Finding a wanted transverse speed of sound within crystals of space group P4/nmm

This search looked for a transverse speed of sound of 4.315 km/s, within 0.070 km/s, among 13 crystals of space group P4/nmm. The transverse speed of sound was computed candidate by candidate with PET-OMAD-S in UPET 0.3.1. For reference, the candidates' mean nearest-neighbour distances from earlier calculations were as follows.

```json
[
  {"candidate": "BaMgSi", "mean nearest-neighbour distance (Å)": 3.004},
  {"candidate": "HfTaN", "mean nearest-neighbour distance (Å)": 2.210},
  {"candidate": "TiMo2N", "mean nearest-neighbour distance (Å)": 2.194},
  {"candidate": "HfCd", "mean nearest-neighbour distance (Å)": 3.041},
  {"candidate": "NaZnAs", "mean nearest-neighbour distance (Å)": 2.731},
  {"candidate": "YInN2", "mean nearest-neighbour distance (Å)": 2.274},
  {"candidate": "TaMo", "mean nearest-neighbour distance (Å)": 2.741},
  {"candidate": "HfAg", "mean nearest-neighbour distance (Å)": 2.855},
  {"candidate": "BaAgSF", "mean nearest-neighbour distance (Å)": 2.628},
  {"candidate": "TiTa2N", "mean nearest-neighbour distance (Å)": 2.213},
  {"candidate": "HfGeTe", "mean nearest-neighbour distance (Å)": 2.829},
  {"candidate": "InAlN2", "mean nearest-neighbour distance (Å)": 2.044},
  {"candidate": "SrHBr", "mean nearest-neighbour distance (Å)": 2.709}
]
```

Earlier data on crystals of space group P4/nmm linked a larger mean nearest-neighbour distance with a lower transverse speed of sound in most cases. This relation, limited to crystals of space group P4/nmm, directed the search. The first candidate was TiMo2N, with a calculated transverse speed of sound of 3.655 km/s. Since the value fell short of the target, InAlN2 was chosen for its smaller mean nearest-neighbour distance of 2.044 Å. Its result was 4.351 km/s. This was the crystal sought, and the search for 4.315 km/s ended after two runs.